Which of the crystals that contain germanium meets a target bulk modulus

This search uses PBE+D3(BJ) in GPAW to calculate the bulk modulus of 11 crystals that contain germanium, one at a time, until one comes to 54.9 GPa within 2.0 GPa.

From previous calculations, the formation energy of every candidate is known. The table lists them.

| candidate | formation energy (eV/atom) |
|---|---|
| GeS2 (Pa-3) | −0.125 |
| GeS2 (P4_2/nmc) | −0.412 |
| GeSnSe2S2 (Pm) | −0.332 |
| Ge2CO2 (I-4m2) | −0.685 |
| GeS2 (I-42d) | −0.434 |
| NaGe3 (Cu3Au type) | 0.056 |
| ZnGeBr6 (R3) | −0.825 |
| GeSnSe2S2 (P2/m) | −0.348 |
| Ge2P2Te (P-3m1) | 0.097 |
| GeSeS (C2/m) | −0.261 |
| GeSeS (P-3m1) | −0.257 |

For crystals that contain germanium, earlier data suggest the formation energy and the bulk modulus mostly rise together: a higher formation energy usually means a higher bulk modulus. This steers the search.

We start with GeSeS (C2/m). Its bulk modulus comes out at 39.1 GPa. Since the value falls short, we turn to NaGe3, with a higher formation energy of 0.056 eV/atom. The result is 55.5 GPa. This crystal meets the target, so the search is done.